# Finding the strain along [010] under uniaxial stress that gives Si2CO6 (C2) a chosen minimum direct gap

The target is a minimum direct gap of 6.330 eV for Si2CO6 (C2), with a tolerance of 0.010 eV. Runs with PBE in GPAW are made at different values of the strain along [010] under uniaxial stress until it is met. Calculations are available only at -2, -1, 0, +1 and +2 %.

Starting at -2 %, the calculation returns 6.374 eV. The opening run, at an outermost setting, returned a value above the target. All remaining candidates lie on one side of it. The search continues with -1 %, which gives 6.335 eV. This lies within the tolerance of the target, and the search ends.